Calculations with PBE in SIESTA 5.4.2 are used to determine the pressure at which ZnHgS2 (R3m) attains a minimum direct gap of 0.602 eV, to within 0.009 eV. At our disposal are runs at the settings 0, 2, 4 and 6 GPa and at no others, and it is within this set that the answer has to be found.

Starting at 0 GPa, one obtains 0.471 eV. The search began at an end of the available settings, where the result proved too low. With every remaining option on the opposite side, the natural next step was 2 GPa, and it produced 0.543 eV.

Taking the last two results as lying on a straight line gives an estimate of about 3.6 GPa for the target. The closest setting available is 4 GPa, where the calculation gives 0.605 eV. This meets the target 0.602 eV within the tolerance, which concludes the search after three runs.